One of 10 crystals of space group R3 is wanted whose band gap is 1.428 eV within 0.200 eV. The band gap comes from AM05 runs in SIESTA, one crystal per run. Geometries come from an earlier relaxation with PBE.

The mean atomic mass of each candidate is already known:

| candidate | mean atomic mass (u) |
|---|---|
| Sc3AlO6 | 25.8 |
| ScAlBi2O6 | 58.6 |
| Ru4Ge3Pb | 103.7 |
| Al3GaO6 | 24.7 |
| YAl4Ga2InO12 | 32.2 |
| TaNbMoP3 | 77.1 |
| AlGaO3 | 28.9 |
| CdCuSn2O6 | 50.9 |
| MgCdSn2O6 | 47.0 |
| ZnCdSn2O6 | 51.1 |

Earlier results for crystals of space group R3 show that those with a higher mean atomic mass mostly have a smaller band gap. This guides the choice of candidates.

1. First run: YAl4Ga2InO12, giving 2.714 eV.
2. The value exceeds the target, so the next candidate has a higher mean atomic mass. CdCuSn2O6, at 50.9 u, gives 0.000 eV.
3. From the last two results, a linear estimate puts the target near a mean atomic mass of 41.1 u. The next candidate is therefore MgCdSn2O6, with 47.0 u. It gives 1.483 eV.

That is the crystal sought. Search complete after three runs.